The pressure that brings the band gap of Ta2O5 (I4/mmm) to 1.85 eV ± 0.02 eV is sought, using PBE in GPAW. Crystal structures were relaxed beforehand with PBEsol. Permitted settings for the runs are 0, 2.5, 5 and 10 GPa. Intermediate values are not available.

A first calculation at 5 GPa yields 1.79 eV. Below target, direction unknown. Next run at 0 GPa: 1.70 eV. A straight line through the last two runs reaches the target near 8.3 GPa. The nearest available setting, 10 GPa, gives 1.90 eV. Look at 5 GPa and 10 GPa. No other setting lies between them. The target of 1.85 eV falls between their results. But both results miss the tolerance. So the search ends with 10 GPa as the closest, at 1.90 eV. Drawing a straight line between the two results gives about 7.7 GPa.